### Pressure as a control on the maximum zone-centre phonon frequency without LO shift of LaS (rock salt)

I sought the pressure at which the maximum zone-centre phonon frequency without LO shift of LaS (rock salt) comes to 248 cm⁻¹ with a tolerance of 2 cm⁻¹, running PET-OMAD-S calculations in UPET at several settings. Calculations are available only at the following settings: 0, 2, 4 and 6 GPa.

At 0 GPa, the starting point, the result is 228 cm⁻¹.

I began at one end of the range of settings, and the result there was too low. All remaining candidates lie on the opposite side, so the second run uses 4 GPa. It gives 249 cm⁻¹. The result falls within the tolerance, and two runs were enough to reach it.